For CaF2 (rutile), we search for the biaxial strain in the (001) plane that yields a density of 2.624 g/cm³ within 0.006 g/cm³, running r2SCAN calculations in VASP. Runs are available at 0, +1.2, +2.4 and +3.6 % and at no other settings.

A first run at 0 % returns 2.711 g/cm³. The search now has a value that is too high. Because stretching a crystal usually lowers its density, it turns to +1.2 %, and this run produces 2.671 g/cm³. A straight line through the last two runs reaches the target at about +2.6 %. The nearest available setting is +2.4 %, and it gives 2.627 g/cm³. This meets the target of 2.624 g/cm³ within the tolerance, so no further runs are needed.